For ScAl2InO6 (R3), the biaxial strain in the (0001) plane is changed until the mean nearest-neighbour distance comes to 1.898 Å, within 0.002 Å. Method: PBEsol. Program: VASP 6.6.1. Runs are available only at -3, -2, -1 and 0 %.

The search starts at 0 %. The result is 1.925 Å. So far the value is too high. The search moves to -1 % because stretching a crystal usually moves its atoms apart. Result: 1.914 Å.

A linear estimate from the last two runs puts the target at about -2.5 %. The next run is at -2 %, the nearest setting. Result: 1.904 Å. The last two runs, joined by a straight line, point to about -2.6 %. The closest available setting is -3 %, which gives 1.895 Å. The search ends without a match. -3 % and -2 % are neighbours, and 1.898 Å falls between their results. Neither is close enough. Closest: -3 % at 1.895 Å. Linear interpolation puts the target near -2.7 %.